### Searching over pressure for a target volume per atom in ZrHfO4 (Pc)

For ZrHfO4 (Pc), we look for the pressure that gives a volume per atom of 10.95 Å³ (within 0.03 Å³). Calculations with PBEsol in VASP will tell us. Runs are possible at 0, 2.5, 5, 7.5 and 10 GPa, and at no other setting.

Our starting point is 0 GPa. There the value is 11.46 Å³. Physics tells us that pressure lowers the volume per atom. The value is too high, so we step to 2.5 GPa. The result is 11.29 Å³. From a straight line through the last two results, we expect the target near 7.5 GPa. The nearest setting on offer is 7.5 GPa. There we get 10.94 Å³. The result lies within the tolerance. The search is over after three runs.